Among 10 crystals that contain oxygen, a crystal is sought whose volume per atom equals 8.5 Å³ to within 0.1 Å³. Candidates are calculated one after the other with PET-OMat-S in UPET.

The mean atomic mass of each candidate is already known and is listed below.

| candidate | mean atomic mass (u) |
|---|---|
| Li4MnCo3O8 (P2/m) | 24 |
| Al2RuBiO6 (R3) | 46 |
| NaTiO2 (R-3m) | 26 |
| LaTlO3 (cubic perovskite) | 78 |
| K2Li8TaNbO10 (P1) | 26 |
| ZrHf2TiO8 (Cm) | 52 |
| Ba2ZrTiO6 (Cmcm) | 51 |
| La3TiAl2O9 (P4/mmm) | 44 |
| LaAlFe2O6 (R3) | 37 |
| HfVO4 (Pmn2_1) | 49 |

Among crystals that contain oxygen, a higher mean atomic mass has mostly gone with a larger volume per atom in earlier results, and the search makes use of this.

The search begins with K2Li8TaNbO10, which gives 11.3 Å³.

As the value exceeds the target, the next candidate is chosen with a lower mean atomic mass. This is Li4MnCo3O8 (24 u), which yields 8.5 Å³.

This identifies the crystal sought, after two runs.